**Search over biaxial strain in the (111) plane for a target electronic permittivity in Be4Se3S (P-43m)**

Objective: an electronic permittivity of 5.873 ± 0.006 for Be4Se3S (P-43m), reached by adjusting the biaxial strain in the (111) plane. Method: PBE, run in VASP. Runs can only be made at the following settings: -3, -2, -1 and 0 %.

The initial calculation is made at -2 % and returns 5.887. This is too high, and the direction is not yet known. A second run at 0 % gives 5.835. The last two runs, joined by a straight line, point to roughly -1.5 %. Run at -1 %: 5.858. The target of 5.873 lies between the results for -2 % and -1 %, which are neighbouring settings, but neither result falls within tolerance. The closest is -2 %, at 5.887. Linear interpolation between the two reaches the target at about -1.5 %. The search ends without a matching setting.

All runs from this section are given below in order of execution.

```
strain (%)  electronic relative permittivity
-2                                     5.887
0                                      5.835
-1                                     5.858
```